We search for the pressure that brings the volume per atom of In2SeS (P6_3mc) to 26.122 Å³, with a tolerance of 0.100 Å³. Each run uses PBE+D3(BJ) in GPAW. The choice of settings is limited to 0, 1, 2 and 4 GPa.

We start at 4 GPa and obtain 25.076 Å³.

It is known that pressure lowers the volume per atom. The value so far is too low, so the next run uses 2 GPa, with a result of 26.142 Å³. The result lies within the tolerance, and the target of 26.122 Å³ is met after two runs.